**On the biaxial strain in the (001) plane required for a chosen in-plane stress in Sb4Te3Se2S (Cm)**

For Sb4Te3Se2S (Cm), the in-plane stress is to be brought to -0.7 GPa, within 0.1 GPa, by varying the biaxial strain in the (001) plane. Calculations with PBE+D3(BJ) in VASP supply the values. Results can be obtained at -2, -1, +1 and +2 %, but not at intermediate settings.

The first run, at -2 %, gives -1.4 GPa. The current result is too low, and more stretching needs more tensile stress. This points to +1 % as the next setting. The run there gives 0.6 GPa. A straight line through the last two runs reaches the target at about -0.9 %. The nearest available setting is -1 %, which gives -0.7 GPa. At -1 %, with -0.7 GPa, the target of -0.7 GPa is met after three runs.